Out of 12 crystals that contain zinc, which one has a band gap of 0.896 eV within 0.100 eV? Candidates are calculated one at a time with LDA in VASP 6.6.1 to answer this. Here are the values of mean nearest-neighbour distance for the candidates, all from earlier calculations:

| candidate | structure | mean nearest-neighbour distance (Å) |
|---|---|---|
| Mg2ZnAs2P4 | P-42m | 2.46 |
| Li3ZnPt3Ge | Pmm2 | 2.58 |
| ZnCd3Te3Se | R3m | 2.59 |
| ZnSe | zinc blende | 2.42 |
| ZnPd | R-3m | 2.57 |
| MnZn6Be6FeCo2 | I-42m | 2.38 |
| MgZn4HgS6 | R3m | 2.32 |
| Mg2ZnSeS2 | Cm | 2.37 |
| MnZn | CsCl type | 2.51 |
| ZnAg2GeS4 | I-4 | 2.30 |
| ZnPbF4 | Cmmm | 2.07 |
| Zn3CdTe2Se2 | Pm | 2.49 |

Since earlier results for crystals that contain zinc show that a larger mean nearest-neighbour distance mostly comes with a smaller band gap, that relation is used to decide which candidate to try. The first candidate is ZnCd3Te3Se, and its band gap comes out at 0.571 eV. As the result lies below the target, the search continues with ZnPd, where the mean nearest-neighbour distance is smaller at 2.57 Å, and obtains 0.000 eV. For ZnPd the value went the wrong way despite the rule of thumb, which shows that the mean nearest-neighbour distance alone does not decide the outcome. Even so, the search goes on. Being too low, this calls for a candidate with a mean nearest-neighbour distance that is smaller. Mg2ZnAs2P4, at 2.46 Å, gives 0.000 eV. That is too low, so the next candidate should have a mean nearest-neighbour distance that is smaller: MgZn4HgS6, with 2.32 Å. It gives 0.964 eV. Since this meets the target value 0.896 eV, the search is finished.